# Picking out a crystal of wanted elastic constant C12 from crystals that contain indium

Using SevenNet with SevenNet-l3i5, we calculate the elastic constant C12 of 10 crystals that contain indium one at a time, until one reaches 28.3 GPa within 4.0 GPa. Known values of the formation energy, taken from earlier calculations, are given for all candidates in the table.

```
candidate,formation energy (eV/atom)
InAg2BS4 (I-4),-0.333
GaIn5N6 (R3),-0.030
Ga2In2SbAs3 (R3m),-0.208
AlInCu3O6 (R3m),-1.229
In3As2P (I-4m2),-0.233
Ti3InO6 (R3),-2.521
In4AsP3 (P3m1),-0.221
LaScIn6 (P4/mmm),-0.419
Sc2GaInO6 (P-6m2),-2.532
GaIn4As4P (R3m),-0.246
```

Among crystals that contain indium, a higher formation energy has mostly gone with a lower elastic constant C12 in earlier results, and the search uses this as a guide.

The first candidate is InAg2BS4, with an elastic constant C12 of 58.5 GPa. With the result too high, we turn to Ga2In2SbAs3, which has a higher formation energy (-0.208 eV/atom). Result: 31.5 GPa. This crystal is the one sought, so the search ends after two runs.